**Finding a crystal with a wanted transverse speed of sound among crystals of the NiAs type**

Using r2SCAN in VASP 6.6.1, we will calculate the transverse speed of sound of 8 crystals of the NiAs type one by one until we find one at 1.452 km/s, allowing a deviation of 0.090 km/s.

From earlier calculations we already know the mean nearest-neighbour distance of each candidate. The table lists them.

```json
[
  {"candidate": "PdTe", "mean nearest-neighbour distance (Å)": 2.810},
  {"candidate": "PaN", "mean nearest-neighbour distance (Å)": 2.487},
  {"candidate": "AuSn", "mean nearest-neighbour distance (Å)": 2.831},
  {"candidate": "MgS", "mean nearest-neighbour distance (Å)": 2.601},
  {"candidate": "GaAs", "mean nearest-neighbour distance (Å)": 2.675},
  {"candidate": "TaC", "mean nearest-neighbour distance (Å)": 2.276},
  {"candidate": "AuPb", "mean nearest-neighbour distance (Å)": 2.912},
  {"candidate": "PtSb", "mean nearest-neighbour distance (Å)": 2.772}
]
```

Earlier results for crystals of the NiAs type show that those with a larger mean nearest-neighbour distance mostly have a lower transverse speed of sound. We can use this to guide the choice.

1. First on the list is PaN, which gives a transverse speed of sound of 2.133 km/s.
2. The value lies above the target. A crystal with a larger mean nearest-neighbour distance is therefore next: MgS, whose mean nearest-neighbour distance is 2.601 Å. It gives 4.309 km/s.
3. Contrary to expectation, MgS moved the result away from the target. The mean nearest-neighbour distance alone does not decide the outcome, and the search goes on. Because the result is too high, we choose AuPb, whose mean nearest-neighbour distance of 2.912 Å is larger. Its result is 1.113 km/s.
4. Using a straight line through the two latest results, the estimate is a mean nearest-neighbour distance of about 2.879 Å. Of the candidates left, AuSn (2.831 Å) is closest, and its result is 1.408 km/s.

Here we have found the crystal we wanted, after four runs.